The question for Na5H7Se4O18 (P-1) is at which biaxial strain in the (010) plane its density reaches 3.00 g/cm³, within 0.01 g/cm³. We answer it with r2SCAN calculations in VASP. For this study, runs are limited to -1.2, 0, +1.2 and +2.4 %, with nothing in between.

Starting point: 0 %, which gives 3.04 g/cm³.

So far the result is too high. We know that stretching a crystal usually lowers its density, so that points to +2.4 % as the next setting. It gives 2.95 g/cm³.

The straight line through the two most recent runs hits the target around +1.1 %. At +1.2 %, the nearest available setting, we get 3.00 g/cm³.

Good enough: it is inside the tolerance band around 3.00 g/cm³, so no further runs are needed.

For reference, here are all the runs described above, in the order they were made:

| strain (%) | density (g/cm³) |
|---|---|
| 0 | 3.04 |
| 2.4 | 2.95 |
| 1.2 | 3.00 |